Our target is a density of 8.75 g/cm³, within 0.20 g/cm³, among 14 crystals of space group P4/mmm. Candidates are calculated one at a time with PBEsol in VASP.

The mean atomic mass is already known for every candidate and is listed below.

```
candidate	mean atomic mass (u)
HfVCu2O4	53
AlAg	67
HfMoO4	56
Zr2GaAgO6	46
NaYSn2O6	45
Al2GaInN4	37
Re6SiGeC2	124
FeAg	82
Y2InCu	89
MnFe3N	47
Mn2Fe3Ni	56
SrAl2SnO6	36
W3MoS12	65
InNi2Sb	88
```

For crystals of space group P4/mmm, earlier results indicate that the density is mostly higher where the mean atomic mass is higher. We rely on this when choosing candidates.

The search starts with MnFe3N, which gives 7.64 g/cm³.

The result falls short of the target, which points to a higher mean atomic mass. We therefore take Mn2Fe3Ni (56 u) and obtain 8.66 g/cm³.

That result lies within the tolerance, which makes this crystal the one sought. The search took two runs in total.